The strain along [001] under uniaxial stress required for LiGaO2 (P4/mmm) to have a minimum direct gap of 3.00 eV, within a tolerance of 0.03 eV, is found through a series of HSE06@PBE calculations in GPAW 26.7.0. A relaxation with LDA preceded these calculations and supplied the crystal structures. Runs can be carried out at -1.6, -0.8, 0, +0.8 and +1.6 %, and at no other setting.

Starting at 0 %, the calculation returns 3.26 eV. As the value exceeds the target and the direction of change is not yet known, a further run at -0.8 % is made. It yields 3.39 eV. A linear estimate from the last two results places the target near +1.60 %. The closest setting available, +1.6 %, yields 3.01 eV. With the result inside the tolerance, the search is complete after three runs.